## The Debye temperature across crystals of space group Imm2 that contain sulfur and the crystal closest to a target

Out of 12 crystals of space group Imm2 that contain sulfur, we want the one with a Debye temperature of 170 K, within 10 K. Candidates are calculated in turn with PET-MAD-S 1.6, using UPET.

Listed below is the known mean atomic mass for each of the candidates.

| candidate | mean atomic mass (u) |
|---|---|
| Zn2CdHg2S5 | 80.47 |
| Cd4HgTe4S | 119.27 |
| PtReTe2S2 | 116.77 |
| Cu2SiSeS2 | 49.71 |
| Zn5SeS4 | 53.41 |
| GaInTeS2 | 75.25 |
| In4Cu4Se5S3 | 75.28 |
| Hf2SeS | 117.00 |
| Be4HgSe4S | 58.46 |
| Al4Cu4Se7S | 59.19 |
| Zn2BeSeS2 | 47.14 |
| Zn2BeS3 | 39.33 |

For crystals of space group Imm2 that contain sulfur, earlier results point to a pattern: when the mean atomic mass is higher, the Debye temperature is mostly lower. We choose candidates with that in mind.

Starting with In4Cu4Se5S3, we get 239 K.

Since that is too high, we choose Zn2CdHg2S5, with a higher mean atomic mass of 80.47 u, and obtain 219 K.

That is too high, so the next pick has a higher mean atomic mass: PtReTe2S2, at 116.77 u. It gives 156 K.

Look at the interval first. The rule and the results put the wanted mean atomic mass between 80.47 u and 116.77 u. Then look at what is still untried: none of it lands in that interval. That leaves PtReTe2S2 as the closest result, at 156 K, after three runs.